Which biaxial strain in the (100) plane brings the density of NaLiMg2F6 (Amm2) to 3.08 g/cm³, give or take 0.01 g/cm³? The answer comes from PBEsol calculations in VASP 6.6.1. At present, the runs are limited to -2, -1, 0, +1 and +2 %.

Starting at 0 % gives a value of 3.05 g/cm³. The value so far is too low. Since stretching a crystal usually lowers its density, the next run uses -1 %, which gives 3.10 g/cm³. Between -1 % and 0 %, two neighbouring settings, the results bracket 3.08 g/cm³, but neither is within the tolerance. -1 % is the nearer of the pair and gives 3.10 g/cm³. Drawing a straight line between the two results suggests that the target would be reached at about -0.6 %.